### Tuning the minimum direct gap of CdSnO3 (R-3) by thickness of a film with (0001) faces

At what thickness of a film with (0001) faces does CdSnO3 (R-3) have a minimum direct gap of 1.96 eV, within 0.03 eV? PBEsol runs in GPAW 26.7.0 are used to find out. Runs are possible only at 5, 10, 15 and 20 Å.

The first run, at 10 Å, gives 1.64 eV. That is too low. One run cannot show which way to go, so a second one follows at 15 Å. It gives 1.43 eV. The step made things worse. So the next run goes the opposite way, to 5 Å, and returns 1.97 eV. Here the search ends, since the result is within the tolerance.